### Which of the crystals of space group P-6m2 reaches the wanted maximum zone-centre phonon frequency without LO shift

The aim here is to find which of 13 crystals of space group P-6m2 has a maximum zone-centre phonon frequency without LO shift of 296.52 cm⁻¹ within 20.00 cm⁻¹, calculating the maximum zone-centre phonon frequency without LO shift with PET-MAD-S 1.6 in UPET 0.3.1 for one candidate at a time. Earlier calculations give the volume per atom of every candidate, and these values are collected in the following table.

| candidate | volume per atom (Å³) |
|---|---|
| HfMo3N4 | 10.34 |
| La2Se2S | 34.78 |
| Ru2Mo3N5 | 10.37 |
| Zr2W3N5 | 10.94 |
| TaMoC2 | 10.98 |
| K2ZnCdP2 | 26.01 |
| AlRuWC | 12.21 |
| La2ZnP2Te | 33.76 |
| Be3GaBi2P | 20.35 |
| Ga5Hg | 19.29 |
| BeSiN2 | 9.58 |
| Ni2SeS | 14.18 |
| CuPd2Bi | 19.07 |

Earlier results for crystals of space group P-6m2 show that those with a larger volume per atom mostly have a lower maximum zone-centre phonon frequency without LO shift, and this guided the choice of candidates.

The search begins with AlRuWC, which gives a maximum zone-centre phonon frequency without LO shift of 654.41 cm⁻¹. Being too high, the result leads to K2ZnCdP2, a candidate with a larger volume per atom of 26.01 Å³. Its calculation gives 321.73 cm⁻¹. To bring the value down, the search moves to a larger volume per atom and takes La2ZnP2Te (33.76 Å³), which gives 418.79 cm⁻¹. With La2ZnP2Te, the value moves away from the target rather than toward it, so the volume per atom cannot be the whole story. The search therefore continues. Since the result lies above the target, the next candidate has a larger volume per atom. It is La2Se2S, at 34.78 Å³, and it gives 305.37 cm⁻¹. This is the crystal the search was looking for, so no further candidates were examined.